The question is at which biaxial strain in the (110) plane the volume per atom of SmGa2Pd2 (I4/mmm) reaches 18.013 Å³, within 0.030 Å³, and LDA calculations in VASP 6.6.1 are used to find it. Only -2, -1, 0, +1 and +2 % are available as settings for the runs.

The search begins at 0 %, which gives 17.813 Å³.

At this point the result is too low. We know that stretching a crystal usually gives it more volume, so the search moves to +1 %, and that run gives 18.006 Å³.

This is close enough to the target of 18.013 Å³, and the search ends after two runs.